Finding the right share of Sn replaced by Pb for a chosen maximum atomic spin moment in MnCoSn2 (Heusler)

The question here is which share of Sn replaced by Pb brings the maximum atomic spin moment of MnCoSn2 (Heusler) to 2.67 μB, within 0.03 μB. We answer it with vdW-DF calculations in SIESTA. The crystal structures were relaxed beforehand with PBEsol, a different method from the one used for these values. Results can be obtained for 0, 6.25, 12.5 and 25 % and nothing in between.

The search opens at 12.5 %, with a result of 2.98 μB. That is too high, and a single run does not show which way to go, so the next run is at 25 %. It gives 3.17 μB.

The last step made things worse, so the search turns back to 0 % on the other side. There the result is 2.66 μB. This is close enough to the target of 2.67 μB, and the search stops.